Which pressure gives Be (hcp) the wanted mean nearest-neighbour distance

Search log for Be (hcp): which pressure gives a mean nearest-neighbour distance of 2.200 Å, with a tolerance of 0.002 Å? Each point is a PBEsol calculation in VASP. Available settings for the runs: 0, 1.5, 3, 4.5 and 6 GPa, and no others.

At 0 GPa, the first calculation returns 2.208 Å. Because pressure usually brings the atoms closer together, a value that is too high means stepping toward 3 GPa. Result: 2.192 Å. Fitting a straight line to the last pair of runs points to about 1.5 GPa. At 1.5 GPa, the nearest setting on offer, the result is 2.200 Å. That is within tolerance, so the search stops here.

The table below collects every run so far, in order of execution.

```
pressure (GPa)	mean nearest-neighbour distance (Å)
0	2.208
3	2.192
1.5	2.200
```